Search over share of Ga replaced by In for the band gap of AlGa3O6 (Cm)

Target: band gap of 1.360 eV for AlGa3O6 (Cm), within 0.100 eV. Setting to vary: share of Ga replaced by In. Calculations with PBEsol in VASP. We can compute at 0, 33.3, 66.7 and 100 % and at no other settings.

First run at 0 %: 2.645 eV. Too high at the first run, which sat at the edge of the settings. So we can only go one way. The next run uses 33.3 %. Result: 2.185 eV. By a straight line through the last two points, the target lies at about 93 %. The run at 100 %, the closest setting available, gives 1.111 eV. Between 33.3 % and 100 %, then. Ran 66.7 %. Result: 1.727 eV. 66.7 % and 100 % are neighbours, and the target of 1.360 eV falls between their results. Neither is close enough. The search ends without a match. Best is 100 %, at 1.111 eV. Linear interpolation gives about 87 % for the target.